**Finding the strain along [0001] under uniaxial stress that gives Si3Ge2Sn (P3m1) its target volume per atom**

The question for Si3Ge2Sn (P3m1) is at which strain along [0001] under uniaxial stress its volume per atom reaches 23.96 Å³, within 0.02 Å³. We are answering it with PBE calculations in GPAW 26.7.0. Runs are only possible at -1, -0.5, 0, +0.5 and +1 %.

We started at 0 % and got 23.89 Å³. So far the result is too low. Since stretching a crystal usually gives it more volume, we moved to +0.5 % next, and that gave 23.96 Å³. We are now within the tolerance of the target, so no further runs are needed. In total the search took two runs.